This search aimed to find the strain along [100] under uniaxial stress that brings the density of ZrTiPb2O6 (I4mm) to 7.576 g/cm³, within 0.005 g/cm³. All runs used PET-OMat-S in UPET 0.3.1. Calculations could be set up at -1, 0, +1 and +2 % and at no other settings.

Starting at 0 %, we obtained 7.657 g/cm³.

Too high. With only one point the direction was unclear, so we ran a second calculation at +2 %, which gave 7.678 g/cm³.

This moved away from the target. We went to the other side, to −1 %, and got 7.575 g/cm³.

That result met the target of 7.576 g/cm³, and no further runs were made.

Interpolated between the runs, exactly 7.576 g/cm³ would be reached at about −0.99 %.